We want the effective hole mass of ScGeBiTe4 (single layer) to come to 0.528 mₑ, within 0.008 mₑ, by changing the biaxial strain in its plane. Calculations with PBEsol in GPAW show when it does. The choice is limited to 0, +0.5, +1 and +1.5 %, the only settings at which runs can be made.

The search begins at 0 %, which gives 0.365 mₑ.
The first result, taken at an end of the range, was too low. That leaves settings on one side only, so we go on with +0.5 %, which yields 0.411 mₑ.
A linear estimate from the last two runs points to about +1.77 %, so we run at +1.5 %, the closest setting, and get 0.527 mₑ.
The result is within the tolerance, so no more runs are needed. The search took three runs.